Locating a target lattice parameter c for Cd (hcp) by varying the pressure

Calculations with CP2K, using LDA, are employed to determine the pressure at which the lattice parameter c of Cd (hcp) equals 5.2256 Å to within 0.0050 Å. Calculations are, however, available only at 0, 1, 2, 3 and 4 GPa, so the answer must be drawn from these settings alone.

A first calculation at 0 GPa produces 5.2517 Å. It is known that pressure usually shortens the lattice parameters. As the result obtained so far is too high, the search moves accordingly to 2 GPa, where the value is 5.1967 Å. On a linear estimate, the target should be met at approximately 0.9 GPa. The closest setting on offer is 1 GPa, and there the result is 5.2231 Å. As this is within the tolerance of the target, the search is complete, having required three runs in all.